### Search over biaxial strain in the (0001) plane for a chosen density of MgZn (P6_3/mmc)

For MgZn (P6_3/mmc), the biaxial strain in the (0001) plane is varied until the density reaches 4.13 g/cm³ within 0.01 g/cm³. All runs use CHGNet 0.3.0 in the chgnet package. Calculations can be performed at -2, -1, 0, +1 and +2 % only.

The search starts at 0 %, where the result is 4.07 g/cm³. The result is too low, and because stretching a crystal usually lowers its density, the search moves to −2 %. This run gives 4.13 g/cm³. The search ends at −2 %, where the result of 4.13 g/cm³ is within the tolerance.